Task: among 13 crystals that contain gallium, find one with a band gap of 0.9 eV to within 0.1 eV. Candidates are calculated one after another with PBEsol in Quantum ESPRESSO 7.5.

Each candidate's formation energy is known from previous calculations and listed below.

| candidate | structure | formation energy (eV/atom) |
|---|---|---|
| AlGa4P4N | Cm | -0.42 |
| YAlGa2N4 | P-42m | -0.91 |
| Al2Ga4SbAs4P | C2 | -0.32 |
| Ga3In3SbAs2P3 | Cm | -0.17 |
| MgGa2GeN4 | Pmm2 | -0.58 |
| YZnGaO4 | R3m | -2.41 |
| V2MnGaO6 | R3 | -2.05 |
| Al2Ga4SbAs5 | Cm | -0.30 |
| Ga5InAs2P4 | P1 | -0.33 |
| Ga4PN3 | Cm | -0.06 |
| ScGaN2 | Pmc2_1 | -1.16 |
| Ga7Sb2As2P3 | R3m | -0.24 |
| Ga8GeSnO16 | P-1 | -1.88 |

Earlier results for crystals that contain gallium show that those with a higher formation energy mostly have a smaller band gap, which helps pick the next candidate.

1. Starting with Ga3In3SbAs2P3: 0.0 eV.
2. Below target. Next is YAlGa2N4, with a lower formation energy (-0.91 eV/atom). Result: 1.5 eV.
3. Drawing a straight line through the two latest points suggests a formation energy near -0.61 eV/atom. So next is MgGa2GeN4 (-0.58 eV/atom): 0.9 eV.

So this crystal is the one the search was after. Done after three runs.